**Picking a crystal by its Young's modulus from crystals of three elements**

To find which of 12 crystals of three elements has a Young's modulus of 67 GPa, within 3 GPa, we run PBE+D3(BJ) calculations in the unnamed code on one candidate at a time.

The table below lists the volume per atom of every candidate, taken from earlier calculations.

| candidate | structure | volume per atom (Å³) |
|---|---|---|
| HfPt3S8 | C2/m | 19.33 |
| MoSeS | P-3m1 | 18.50 |
| CaCdBr4 | P2/m | 30.43 |
| ZnCdCl4 | C2/m | 23.23 |
| Ti3SeS5 | P3m1 | 18.41 |
| ZrHfS4 | C2/m | 21.73 |
| MgH2O2 | P-3m1 | 7.97 |
| ReSeS | P6_3mc | 17.87 |
| Mo2TeS3 | Pmn2_1 | 19.04 |
| Sc2H3Br3 | R32 | 15.91 |
| HfSeS | C2/m | 23.13 |
| LaIO | P4/nmm | 25.72 |

In earlier results for crystals of three elements, the Young's modulus mostly falls as the volume per atom rises, so a larger volume per atom points to a lower Young's modulus. This guides our choice.

The first candidate is Sc2H3Br3, with a Young's modulus of 91 GPa.

Too high. We pick a crystal with a larger volume per atom, ZrHfS4 (21.73 Å³), and get 68 GPa.

That matches 67 GPa closely enough, and we have found our crystal.